Finding the pressure at which KAgBr2 (P-3m1) reaches a chosen mean nearest-neighbour distance

The question is at which pressure the mean nearest-neighbour distance of KAgBr2 (P-3m1) reaches 2.931 Å, to within 0.004 Å. We answer it by calculation with r2SCAN in GPAW 26.7.0. We should keep in mind that runs can only be made at the following settings: 0, 1, 2 and 3 GPa.

Starting at 0 GPa, we find 3.013 Å. The value so far is too high. Since pressure usually brings the atoms closer together, the next setting should lie on the side this indicates, and so we take 1 GPa, which gives 2.982 Å. From a linear estimate based on the last two runs, the target should lie near 2.6 GPa. The run at 3 GPa, as close as the settings allow, gives 2.932 Å. The value at 3 GPa, 2.932 Å, meets the target of 2.931 Å, so we stop after three runs.